The band gap of Ge2NCl (single layer) is to be brought to 0.597 eV, within 0.008 eV. The required biaxial strain in its plane is found by runs with PBE, done in GPAW. The runs are limited to -1, 0, +1 and +2 %.

At 0 %, a first value of 0.646 eV is obtained. This result is too high. To find the direction, a second run is needed. At +2 %, it gives 0.753 eV.

The last two runs are joined by a straight line. It meets the target at about -0.9 %. At -1 %, the nearest setting, 0.600 eV is found. The target of 0.597 eV is therefore reached within the tolerance. The search stops here.